### Choosing the biaxial strain in the (0001) plane to tune the minimum direct gap of Sb2TeSeS (R3m)

At which biaxial strain in the (0001) plane does the minimum direct gap of Sb2TeSeS (R3m) reach 0.648 eV, within 0.007 eV? Calculations with r2SCAN+D3(BJ) in GPAW 26.7.0 answer this. All crystal structures had been relaxed with PBE+D3(BJ) before these calculations. We can run at -0.75, 0, +0.75 and +1.5 % and at no other setting.

A first calculation at -0.75 % yields 0.669 eV. Since the first run was already at an end of the range and came out too high, all remaining settings lie on one side. +0.75 % is next and gives 0.601 eV. A linear estimate from the last two runs puts the target at about -0.29 %, so we run the closest setting, 0 %, and get 0.633 eV. Neither -0.75 % nor 0 %, which are neighbours among the available settings, gives a result within tolerance, although 0.648 eV lies between the two. The nearest result is 0.633 eV, from 0 %. Interpolating linearly gives about -0.31 %.